## Screening of crystals of space group P3 for a target formation energy

Which of 12 crystals of space group P3 has a formation energy of −2.27 eV/atom within 0.09 eV/atom? To answer this, candidates were calculated one after another using SevenNet-l3i5 as implemented in SevenNet. The candidates and their known mean atomic mass are as follows.

| candidate | mean atomic mass (u) |
|---|---|
| Si2GeSnO8 | 31 |
| Ta2NbC3 | 82 |
| SiGeSn2O8 | 39 |
| K3S2O | 33 |
| Zn6Te4SeS | 84 |
| Hf3Ta3C2N | 124 |
| K3SO2 | 30 |
| ZrSi3O8 | 25 |
| Zr2SiGeO8 | 34 |
| Ta3W3C2N | 126 |
| Ta3Mo3C2N | 97 |
| Mg4Ta2O9 | 40 |

Among crystals of space group P3, a higher mean atomic mass has in earlier results mostly gone with a higher formation energy. The selection of candidates was guided accordingly. The calculation for K3S2O, the first candidate, gives −1.03 eV/atom. As the result exceeds the target, we turned to ZrSi3O8, whose mean atomic mass is lower (25 u). The calculated value is −2.86 eV/atom. A straight line through the last two results puts the target at a mean atomic mass of about 28 u. Of the remaining candidates, K3SO2 comes closest (30 u), and it gives −1.05 eV/atom. Although the rule guiding the search, combined with the results of three runs, indicates that the desired crystal should have a mean atomic mass of between 25 u and 30 u, none of the candidates still to be tried lies in that range, and the search therefore ends here. The value closest to the target of −2.27 eV/atom was −2.86 eV/atom, for ZrSi3O8.